### Which of the crystals that contain sodium has the volume per atom we want

Which of 11 crystals that contain sodium has a volume per atom of 26.1 Å³, to within 0.7 Å³? To find out, the volume per atom is calculated for one candidate at a time with PBEsol in VASP 6.6.1. The mean atomic mass of each candidate is already known, and is listed below.

```
candidate           mean atomic mass (u)
Na2SnSe3 (P-1)                     66.93
RbNaLi2Cl6 (Pmm2)                  33.50
K3NaCl4 (Pm-3m)                    35.26
Na3Fe3GeO8 (P2/m)                  29.14
Na6WSnO8 (P2)                      35.53
NaLaTi2O6 (P4/mmm)                 35.36
Na3SbO4 (P2/c)                     31.84
Na2TiO3 (Immm)                     23.64
NaTlGeF6 (F-43m)                   46.00
NaBO2 (I-42d)                      16.45
CsNa3Cl4 (Pm-3m)                   42.96
```

The choice is guided by what earlier results show for crystals that contain sodium: those with a higher mean atomic mass mostly also have a larger volume per atom. Beginning with NaLaTi2O6, we obtain a volume per atom of 11.6 Å³. Too low, so we turn to a higher mean atomic mass, choosing Na2SnSe3 (66.93 u), which gives 26.4 Å³. This crystal is the one the search set out to find.